A formation energy to order: picking from crystals of space group Cmmm that contain nitrogen

One by one, 9 crystals of space group Cmmm that contain nitrogen can be calculated with PBE in GPAW. The question is which of them has a formation energy of −1.06 eV/atom, within 0.02 eV/atom. From earlier calculations, the mean nearest-neighbour distance of each candidate is already known:

| candidate | mean nearest-neighbour distance (Å) |
|---|---|
| ZrHfN | 2.25 |
| ZrNb5N6 | 2.19 |
| Zr3NbN4 | 2.27 |
| HfWN | 2.11 |
| Sc2AlInN4 | 2.18 |
| Nb5MoN6 | 2.18 |
| YSc2InN4 | 2.32 |
| TiNb5N6 | 2.17 |
| HfTiN | 2.14 |

The search is guided by earlier results for crystals of space group Cmmm that contain nitrogen, in which a larger mean nearest-neighbour distance usually came with a lower formation energy. The search starts with HfWN, whose formation energy turns out to be −0.62 eV/atom. That is too high, so the next candidate should have a larger mean nearest-neighbour distance: ZrNb5N6, at 2.19 Å. It gives −1.12 eV/atom. The result lies below the target. We move to a crystal with a smaller mean nearest-neighbour distance, Sc2AlInN4 (2.18 Å), and get −1.05 eV/atom. This crystal meets the target, and the search stops here.